**A search among crystals with the fluorite structure for a prescribed volume per atom**

The target is a volume per atom of 31.1 Å³, within 0.9 Å³, among 8 crystals with the fluorite structure. The volume per atom is obtained for one candidate at a time from LDA calculations in SIESTA. For all candidates, the mean atomic mass is available beforehand. The values are as follows.

```
candidate  mean atomic mass (u)
GeF2                      36.88
BaF2                      58.44
PdSi2                     54.20
VO2                       27.65
SrI2                     113.81
SrBr2                     82.48
WO2                       71.95
NiO2                      30.23
```

Among crystals with the fluorite structure, a higher mean atomic mass has mostly gone with a larger volume per atom in earlier results, and the search makes use of this.

A first calculation for SrI2 yields 39.6 Å³. As the value exceeds the target, the next candidate is chosen with a lower mean atomic mass. This is SrBr2 (82.48 u), which yields 31.2 Å³. Having reached the target after two runs, the search ends with this crystal.